**Selecting a crystal from crystals of space group P4/nmm that contain oxygen by its minimum direct gap**

Using PBEsol in VASP, I calculate the minimum direct gap of 9 crystals of space group P4/nmm that contain oxygen one at a time until one reaches 3.11 eV within 0.08 eV.

Earlier calculations provide the volume per atom for all candidates, as follows.

```
candidate,volume per atom (Å³)
Na2InH4IO4,14.3
Na2GaH4ClO4,12.1
Na2InH4ClO4,13.1
SrO,16.6
BaSrZrHfO6,14.2
Bi2Se2O,23.6
Na2BH4ClO4,10.4
Na2AlH4ClO4,11.7
KLaTiO4,14.0
```

For crystals of space group P4/nmm that contain oxygen, earlier results link a larger volume per atom to a lower value of minimum direct gap in most cases. I pick candidates with this in mind.

My first run is for Bi2Se2O, and the result is 0.75 eV. Since this falls short, the next candidate should have a smaller volume per atom. I choose SrO, at 16.6 Å³, and get 3.16 eV. This crystal meets the target, and I end the search.